# Finding the biaxial strain in the (0001) plane that gives NaLiS2 (P3m1) a set band gap

The question is which biaxial strain in the (0001) plane brings the band gap of NaLiS2 (P3m1) to 1.07 eV, within 0.01 eV. Each run uses PBEsol in GPAW. Runs can be made at -1.5, -0.75, 0, +0.75 and +1.5 % and at no other settings.

The first run, at 0 %, gives 1.09 eV.
This is above the target. To find the direction, a second run follows at +0.75 %, giving 1.13 eV.
That step went the wrong way. Crossing to the other side, at −0.75 %, gives 1.04 eV.
No available setting hits 1.07 eV. The results for the neighbours −0.75 % and 0 % bracket it without either falling within tolerance. The best is 0 % at 1.09 eV. Linear interpolation estimates about −0.30 %.

Every run described, listed in order:

| strain (%) | band gap (eV) |
|---|---|
| 0 | 1.09 |
| 0.75 | 1.13 |
| −0.75 | 1.04 |